Using MACE-MPA-0 in MACE 0.3.16, we calculate the maximum zone-centre phonon frequency without LO shift of 9 crystals of four elements one by one until one comes within 20.00 cm⁻¹ of 684.49 cm⁻¹.

The table below lists the mean nearest-neighbour distance for each candidate, as found in earlier calculations.

```
candidate,mean nearest-neighbour distance (Å)
Mg2Co3Pt3C2 (P-4m2),2.12
Na2NbAuO4 (P-6m2),2.08
Ta2Mo2Si5Ge3 (Amm2),2.65
CoPt3SiGe3 (Pm),2.43
Ca2TaSbO6 (P4/mmm),2.17
TaFePb2O6 (P4/mmm),2.14
LuYInNi2 (Amm2),2.64
MgSnPb2Te4 (P2/m),3.14
LaTiAl2O6 (P4/mmm),2.00
```

For crystals of four elements, earlier results suggest that the mean nearest-neighbour distance and the maximum zone-centre phonon frequency without LO shift tend to move in opposite directions: a larger mean nearest-neighbour distance mostly means a lower maximum zone-centre phonon frequency without LO shift. That guides which candidate to try.

1. The first candidate, CoPt3SiGe3, gives 301.05 cm⁻¹.
2. To bring the value up, we choose a crystal with a smaller mean nearest-neighbour distance, namely LaTiAl2O6 (2.00 Å). The result is 889.47 cm⁻¹.
3. A straight line through the last two results puts the target at a mean nearest-neighbour distance of about 2.15 Å. Of the candidates left, TaFePb2O6 comes nearest (2.14 Å), and it gives 671.09 cm⁻¹.

The result falls inside the tolerance, so this crystal is the one we were after.